I went looking among 11 films that contain tungsten for one with a surface energy of 2.7 J/m² (tolerance 0.1 J/m²), running UPET with PET-OMat-S on one candidate after another.

The table below lists the mean nearest-neighbour distance of each candidate, which I took from earlier calculations.

<table>
<tr><th>candidate</th><th>crystal structure</th><th>film</th><th>mean nearest-neighbour distance (Å)</th></tr>
<tr><td>TiRu2W(110)</td><td>P4/mmm</td><td>10.4 Å</td><td>2.61</td></tr>
<tr><td>NbW2(010)</td><td>Cmmm</td><td>4.5 Å</td><td>2.63</td></tr>
<tr><td>CrW4(0001)</td><td>R-3m</td><td>13.5 Å</td><td>2.62</td></tr>
<tr><td>WMo(001)</td><td>Imma</td><td>13.3 Å</td><td>2.69</td></tr>
<tr><td>TiWO4(100)</td><td>Imm2</td><td>4.0 Å</td><td>1.85</td></tr>
<tr><td>Ir3W(10-11)</td><td>P6_3/mmc</td><td>12.9 Å</td><td>2.67</td></tr>
<tr><td>TaV2W3(010)</td><td>Cmmm</td><td>8.9 Å</td><td>2.66</td></tr>
<tr><td>WMoSi2Ge2(010)</td><td>Cm</td><td>4.9 Å</td><td>2.56</td></tr>
<tr><td>ReW2(001)</td><td>Fmmm</td><td>6.6 Å</td><td>2.66</td></tr>
<tr><td>TiAl2W3C2(11-20)</td><td>P3m1</td><td>6.0 Å</td><td>2.20</td></tr>
<tr><td>Tl2WCl6(110)</td><td>Fm-3m</td><td>7.1 Å</td><td>2.58</td></tr>
</table>

Among films that contain tungsten, a larger mean nearest-neighbour distance has mostly gone with a higher surface energy in earlier results. I let that steer which candidate to try. For Tl2WCl6(110), my first calculation, I got 0.0 J/m². That was too low. I tried WMo(001) next, with a mean nearest-neighbour distance of 2.69 Å, which is larger, and found 3.0 J/m². Following a straight line through the last two results, the target lies at a mean nearest-neighbour distance of about 2.68 Å. The nearest crystal left is Ir3W(10-11) (2.67 Å), and its result was 3.1 J/m². The result for Ir3W(10-11) moved away from the target, against the rule of thumb, so the mean nearest-neighbour distance clearly isn't all that counts. I carried on with the search. Since the value is too high, the search moves to a smaller mean nearest-neighbour distance and takes TiRu2W(110) (2.61 Å), which yields 2.4 J/m². The last two points, on a straight line, suggest a mean nearest-neighbour distance of about 2.64 Å. Among those left, NbW2(010) is nearest with 2.63 Å. It came out at 2.7 J/m². So this one fits, and I did not need to look further.